This search asks which pressure gives HfTi2NbO8 (Pmmm) a lattice parameter b of 6.5057 Å, to within 0.0070 Å. Each step is an r2SCAN calculation in VASP. We can compute the crystal only at 0, 4, 8 and 16 GPa.

The search opens at 0 GPa with a result of 6.6512 Å. So far the result is too high, and physics points the way: pressure usually shortens the lattice parameters. The search therefore tries 8 GPa and obtains 6.5730 Å. Fitting a straight line to the last two runs, we expect the target at about 14.9 GPa. The run at 16 GPa, the nearest setting, returns 6.5053 Å. This one is within the tolerance, and the search finishes.